Tuning the band gap of PbTiO3 (cubic perovskite) by pressure

The question is at which pressure the band gap of PbTiO3 (cubic perovskite) reaches 1.693 eV, within 0.004 eV. Calculations with PBE in ABINIT 10.8.3 answer it. Runs are available only at 0, 3, 6 and 12 GPa.

Starting at 12 GPa, the calculation gives 1.619 eV. The starting setting was the most extreme one available. Its value fell short of the target. Settings on the far side do not exist, so the search moved the other way. With 3 GPa, the value is 1.681 eV. A linear estimate from the last two runs puts the target near 1.3 GPa. The closest setting is 0 GPa, which gives 1.700 eV. The result for 0 GPa lies on one side of 1.693 eV, and the result for 3 GPa lies on the other. No setting lies between 0 GPa and 3 GPa. Neither result is close enough. The nearer result belongs to 0 GPa and is 1.700 eV. A linear estimate for the target setting is about 1.1 GPa.